This search looks for the share of Cu replaced by Au at which the lattice parameter a of ZnCu3 (P-6m2) comes to 2.7023 Å, within 0.0200 Å. Each run uses PBE in VASP. Only the values 0, 22.2, 44.4, 77.8 and 100 % can be sampled in the calculations.

At 100 %, the first run gives 2.9583 Å.

Run one used the outermost setting, and the value came out too high. The remaining settings are all on one side. The search moved to 77.8 %. This run gave 2.9180 Å.

The last step went the right way but not far enough. The next run is at 44.4 %, further on, and gives 2.8053 Å.

A linear estimate from the last two runs puts the target near 14 %. The closest setting is 22.2 %. It gives 2.6995 Å.

The result is within the tolerance, so the search stops. In total we made four runs.